17 crystals of space group Amm2 are candidates. Target mean nearest-neighbour distance: 2.2134 Å, within 0.0300 Å. Each is calculated in turn with PBE in GPAW 26.7.0. Each candidate with its known mean atomic mass:

| candidate | mean atomic mass (u) |
|---|---|
| Ta3Nb3Ga4 | 110.0 |
| Ni2Cu3AgSn2 | 81.7 |
| Lu2Al2InAs | 98.9 |
| Al4SbAs2P | 51.3 |
| GaIn3As4 | 89.2 |
| Ba3ZrNbSnO9 | 57.3 |
| SrHfO3 | 62.8 |
| Zr2SnPbH6 | 51.4 |
| LiGe2C4 | 28.6 |
| Nb2Co3Mo3 | 81.3 |
| LiSn2C4 | 41.8 |
| MgV2GeO8 | 27.2 |
| V7WCN5 | 44.5 |
| LaCeNi5Cu5 | 74.2 |
| Ti2Co3Si3Ge | 47.7 |
| HfTi3CN3 | 47.0 |
| LiNbO3 | 29.6 |

In earlier results for crystals of space group Amm2, the mean nearest-neighbour distance is mostly larger when the mean atomic mass is higher. This is used to pick candidates.

Run 1 is Zr2SnPbH6, with mean nearest-neighbour distance at 1.9787 Å. That is too low, so the next candidate has a higher mean atomic mass: SrHfO3, with 62.8 u. It gives 2.2018 Å. This is the crystal sought, found after two runs.